Which of 10 crystals that contain phosphorus has a minimum direct gap of 0.774 eV, within a tolerance of 0.050 eV? To answer this, the minimum direct gap of individual candidates is calculated in turn with rVV10 in the unnamed plane-wave code.

Values of the formation energy, obtained in earlier calculations, are available for all candidates and are given below.

```
candidate  structure  formation energy (eV/atom)
CaCdPF        P4/nmm                      -1.810
B6PN5            R32                      -0.854
PTeH2C8F3        P-1                      -0.277
Al3B5P2N6       P3m1                      -0.276
GaB3P2N2        Pmm2                      -0.095
GaAsP2Te6         R3                       0.076
YPbPI2         P-6m2                      -0.705
Ge3As2P         C2/m                      -0.025
GaBPN          P-6m2                      -0.097
B2PN           P-6m2                       0.100
```

Among crystals that contain phosphorus, a higher formation energy has generally been found to accompany a smaller minimum direct gap in earlier results. The selection of candidates is guided accordingly.

1. The search begins with CaCdPF, for which the calculation gives 1.065 eV.
2. The result is above the target, which points to a crystal with a higher formation energy. For B6PN5, with a formation energy of -0.854 eV/atom, the value obtained is 1.947 eV.
3. Against the expected tendency, B6PN5 takes the value further from the target. Evidently, the formation energy does not determine the outcome on its own. To lower the result, a candidate with a higher formation energy is selected, namely B2PN (0.100 eV/atom). It yields 0.549 eV.
4. Linear estimation from the two latest results indicates a formation energy of about -0.054 eV/atom. Of those remaining, Ge3As2P (-0.025 eV/atom) is the nearest, and it gives 0.208 eV.
5. With Ge3As2P, the result diverged from the target in spite of the rule of thumb, which suggests that more than the formation energy is involved. To raise the result, a candidate with a lower formation energy is selected, namely YPbPI2 (-0.705 eV/atom). It yields 0.774 eV.

With this result, the crystal sought has been found, the target of 0.774 eV having been met after five runs.